### Finding the biaxial strain in the (10-10) plane that gives BaSi2 (CdI2 type) a target density

Target: a density of 4.16 g/cm³ for BaSi2 (CdI2 type), within 0.01 g/cm³. Setting varied: biaxial strain in the (10-10) plane. Each run is calculated with r2SCAN in VASP. Calculations can be performed at -1.5, -0.75, 0, +0.75 and +1.5 % only.

The initial run is made at +1.5 % and gives 4.11 g/cm³. The current value is too low. Since stretching a crystal usually lowers its density, the next run uses 0 %, which gives 4.20 g/cm³. A straight line through the last two runs reaches the target at about +0.67 %. The nearest available setting is +0.75 %, which gives 4.16 g/cm³. The result matches the target 4.16 g/cm³ within the tolerance, so no further runs are needed.

The complete sequence of runs, as performed, is given in the table that follows.

| strain (%) | density (g/cm³) |
|---|---|
| 1.5 | 4.11 |
| 0 | 4.20 |
| 0.75 | 4.16 |